The aim is a volume per atom of 10.88 Å³ for MgZnW2O8 (P2), within 0.01 Å³. The strain along [001] under uniaxial stress required is searched for with PBEsol in VASP 6.6.1. No settings other than -2.4, -1.2, 0, +1.2 and +2.4 % were considered in the runs.

Starting at 0 %, a value of 10.96 Å³ is obtained.

It is known that stretching a crystal usually gives it more volume. As the current value is too high, -2.4 % is run next and gives 10.87 Å³.

The target is thus met within the tolerance after two runs.

An interpolation between the runs gives about -2.13 % as the setting for exactly 10.88 Å³.